Selecting among crystals that contain caesium by Young's modulus

Among 11 crystals that contain caesium, we seek one with a Young's modulus of 24.27 GPa, allowing a deviation of 0.80 GPa. Each candidate is calculated separately with PET-MAD-S 1.6, using UPET.

Values of the volume per atom for all candidates, taken from earlier calculations, appear in the following table.

<table>
<tr><th>candidate</th><th>structure</th><th>volume per atom (Å³)</th></tr>
<tr><td>Cs2Rb2PCl</td><td>R-3m</td><td>45.769</td></tr>
<tr><td>CsZnBi</td><td>P4/nmm</td><td>35.853</td></tr>
<tr><td>Cs4Br3Cl</td><td>Cmmm</td><td>39.097</td></tr>
<tr><td>Cs3RbF4</td><td>Im-3m</td><td>23.067</td></tr>
<tr><td>Cs2NaI3</td><td>P-3m1</td><td>48.350</td></tr>
<tr><td>CsRbInAgCl6</td><td>F-43m</td><td>28.694</td></tr>
<tr><td>CsPbI3</td><td>P4/mbm</td><td>49.222</td></tr>
<tr><td>CsRbSnI6</td><td>F-43m</td><td>44.158</td></tr>
<tr><td>CsRbCaZnBr6</td><td>F-43m</td><td>32.727</td></tr>
<tr><td>Cs2TiAg2Se4</td><td>P4_2/mcm</td><td>30.604</td></tr>
<tr><td>Cs4SnS4</td><td>P-43m</td><td>38.370</td></tr>
</table>

Among crystals that contain caesium, earlier results indicate that a larger volume per atom mostly goes with a lower Young's modulus, so the search was steered by the volume per atom of each candidate.

1. Calculating Cs2NaI3 first yields a Young's modulus of 12.64 GPa.
2. To bring the value up, the search turns to CsZnBi, which has a smaller volume per atom of 35.853 Å³. Its result is 23.86 GPa.

This crystal is therefore the one the search was looking for, found after two runs.